**Searching among crystals of four elements for a target maximum zone-centre phonon frequency without LO shift**

The question in this part is which of 10 crystals of four elements has a maximum zone-centre phonon frequency without LO shift of 427.42 cm⁻¹, within 20.00 cm⁻¹, where the maximum zone-centre phonon frequency without LO shift is calculated for one candidate at a time with PET-OMat-S in UPET.

For each of the candidates, the volume per atom had already been calculated previously, and the values are listed below.

```
candidate,structure,volume per atom (Å³)
Al2GaSbP2,Cm,23.586
Hf4Mo3C3N4,I4mm,11.342
La2CoCuSb4,P-4m2,24.750
InTlCo2Cu2,P-6m2,15.068
ZrHfCr3N5,Imm2,10.219
CoNi2RuSi8,P2/m,13.688
TiV2MoN4,P3m1,9.273
WSiGe2O8,Cmm2,9.972
AlB3Bi2As2,Cm,19.741
Ni2CuAg3Sn2,Pm,16.175
```

The choice of candidates was guided by earlier results for crystals of four elements, which show that those with a larger volume per atom mostly have a lower maximum zone-centre phonon frequency without LO shift.

1. I started with La2CoCuSb4, and its maximum zone-centre phonon frequency without LO shift comes out as 184.78 cm⁻¹.
2. Since the result is too low, I chose a crystal with a smaller volume per atom next, namely AlB3Bi2As2 (19.741 Å³), and it gives 596.27 cm⁻¹.
3. From a linear estimate based on the last two results, the target lies at a volume per atom of about 21.796 Å³. I therefore chose Al2GaSbP2, the nearest remaining candidate with 23.586 Å³, which gives 424.76 cm⁻¹.

That is within the tolerance, which identifies this crystal as the one being searched for.